**HfSi (Pnma): uniaxial stress against strain along [100] under uniaxial stress**

Which strain along [100] under uniaxial stress brings the uniaxial stress of HfSi (Pnma) to 2.43 GPa, within 0.40 GPa? rev-vdW-DF2 calculations in CP2K 2026.2 give the answer. Settings are limited to -2, -1, +1 and +2 %.

The first run, at −1 %, gives −1.86 GPa. The current result is too low. This points to +2 %, because more stretching needs more tensile stress, and the run at +2 % gives 3.50 GPa. Drawing a straight line through the last two results puts the target near +1.4 %. The closest available setting is +1 %, which gives 1.75 GPa. No setting meets the target 2.43 GPa. The neighbouring settings +1 % and +2 % bracket it without either result falling within tolerance, and +1 % comes closest with 1.75 GPa. Linear interpolation between them puts the target near +1.4 %.

The table lists every run from this page in the order it was made.

```
strain (%)  uniaxial stress (GPa)
−1                          −1.86
2                            3.50
1                            1.75
```